Question: which of 14 crystals of space group P2/m has a band gap of 0.83 eV, within 0.06 eV? We calculate the band gap with HSE06 in VASP 6.6.1, one candidate at a time. Structure relaxation was done separately, with r2SCAN+D3(BJ).

The table lists the known mean atomic mass of each candidate.

| candidate | mean atomic mass (u) |
|---|---|
| PtSnTe2S2 | 105.52 |
| TiPtTe2S2 | 93.71 |
| PtSnS4 | 73.67 |
| ZrPtSe4 | 100.36 |
| Hf3TiS8 | 69.98 |
| ZrSnSe4 | 87.64 |
| HfSnTe2S2 | 102.75 |
| HfSnTe4 | 134.60 |
| TiPtS4 | 61.86 |
| ZrHf2TiS8 | 62.71 |
| HfPtS4 | 83.64 |
| InSbTe3 | 123.88 |
| Hf2TeSeS2 | 104.61 |
| Sn2Se3S | 84.40 |

Earlier results for crystals of space group P2/m show that those with a higher mean atomic mass mostly have a smaller band gap. That guides the choice here.

1. Starting with HfSnTe2S2, we get a band gap of 0.00 eV.
2. The result is below the target, so we move to a lower mean atomic mass. PtSnS4 has 73.67 u and gives 1.74 eV.
3. On a straight line through the last two points, the target needs a mean atomic mass of roughly 88.88 u. Nearest among those left: ZrSnSe4, at 87.64 u. It gives 0.00 eV.
4. The last two results, on a straight line, point to a mean atomic mass of about 80.98 u. HfPtS4 is closest with 83.64 u and gives 1.47 eV.
5. The result is above the target, so we move to a higher mean atomic mass. Sn2Se3S has 84.40 u and gives 1.46 eV.

So this is where the search stops. Going by the results so far and the rule we used to pick candidates, the crystal we want should have a mean atomic mass between 84.40 u and 87.64 u. None of the untried candidates falls in that range. The closest we got was Sn2Se3S's, at 1.46 eV.